**Biaxial strain in the (0001) plane required for a given maximum zone-centre phonon frequency without LO shift of Zn2CdHgS4 (P3m1)**

For Zn2CdHgS4 (P3m1), the biaxial strain in the (0001) plane is sought at which the maximum zone-centre phonon frequency without LO shift equals 332.92 cm⁻¹ within 0.70 cm⁻¹. All runs use PBE in VASP 6.6.1. Runs exist for -3, -2, -1 and 0 % only.

Starting at -1 % yields 323.41 cm⁻¹. Since one run cannot show the direction, a second is made at -3 % after this low value. It returns 333.04 cm⁻¹. Here the result is close enough to 332.92 cm⁻¹ to fall within the tolerance, which ends the search.